The mean nearest-neighbour distance of C (diamond) is to reach 1.5425 Å, within 0.0004 Å, by a suitable choice of biaxial strain in the (111) plane. Calculations with AIREBO in LAMMPS 22 Jul 2025 find it. The search is restricted to -1, -0.5, 0, +0.5 and +1 %, since no other settings can be run.

The first run, at 0 %, gives 1.5401 Å. With the value too low and given that stretching a crystal usually moves its atoms apart, the search moves to +0.5 %. Result: 1.5412 Å. A linear estimate gives about +1.09 %. The nearest setting that can be run is +1 %. It gives 1.5423 Å. This matches 1.5425 Å within the tolerance, which ends the search.